**Setting the volume per atom of NbSiC2 (P6_3mc) by adjusting the pressure**

At which pressure does the volume per atom of NbSiC2 (P6_3mc) come to 11.75 Å³, within 0.05 Å³? This is determined here with rVV10 calculations carried out in the unnamed code. For this question, the available settings are 0, 4, 8, 12 and 16 GPa. Runs at any setting in between cannot be made.

The search begins at 0 GPa, where the result is 12.65 Å³. Pressure lowers the volume per atom, as is known from physics. With the current value too high, this fixes the side on which the next setting lies, and 4 GPa was therefore run. Its result was 12.39 Å³. A linear estimate from the last two points puts the target at roughly 13.8 GPa. The next run is therefore made at 12 GPa, the nearest available setting, and gives 11.93 Å³. The last two runs define a straight line that crosses the target at about 15.1 GPa. Of the available settings, 16 GPa is closest, and it yields 11.73 Å³. With this result the target of 11.75 Å³ is met within the tolerance, and the search ends.